# Finding the uniaxial strain along x that gives Ti (hcp) a chosen pressure

We want to know at which uniaxial strain along x the pressure of Ti (hcp) reaches −0.6 GPa, within 0.2 GPa. We answer this with LDA calculations in the unnamed plane-wave code. Runs are available at -3, -2.5, -2, -1.5, -1, -0.5, +0.5, +1, +1.5, +2, +2.5 and +3 % and at no other settings.

At −0.5 %, the starting point, the calculation yields 0.6 GPa. The value obtained so far is too high. Since stretching a crystal lowers the pressure in it, the next run uses +2.5 %, which gives −3.0 GPa. A straight line through the last two runs reaches the target at about +0.50 %. The nearest available setting is +0.5 %, which gives −0.6 GPa. With this result inside the tolerance, we stop after three runs.